Which of 8 crystals that contain silicon has an effective hole mass of 2.172 mₑ (tolerance 0.100 mₑ)? Candidates are evaluated sequentially with RPBE in SIESTA. For each candidate, the band gap is available from earlier calculations and is given in the table below.

<table>
<tr><th>candidate</th><th>structure</th><th>band gap (eV)</th></tr>
<tr><td>SnSiO4</td><td>C222_1</td><td>2.67</td></tr>
<tr><td>ZrSi2O6</td><td>C2</td><td>5.32</td></tr>
<tr><td>SiC</td><td>P6_3mc</td><td>2.27</td></tr>
<tr><td>HfTiSi2O8</td><td>Immm</td><td>1.34</td></tr>
<tr><td>HfSi2SnO8</td><td>Pmmm</td><td>1.32</td></tr>
<tr><td>Si2GeO6</td><td>C2</td><td>4.26</td></tr>
<tr><td>HfSi2SnO8</td><td>Immm</td><td>1.82</td></tr>
<tr><td>SiC</td><td>wurtzite</td><td>2.42</td></tr>
</table>

Earlier results for crystals that contain silicon show that a larger band gap mostly accompanies a larger effective hole mass. This trend guides the choice of candidates.

Starting with ZrSi2O6, the effective hole mass is 4.726 mₑ.

The next candidate, SnSiO4, has a smaller band gap of 2.67 eV, chosen because the last result was too high. Its result is 3.917 mₑ.

This is above the target, so the next candidate has a smaller band gap: HfSi2SnO8 (Pmmm), with a band gap of 1.32 eV. It gives 2.167 mₑ.

With this result, the crystal matching the target of 2.172 mₑ is found.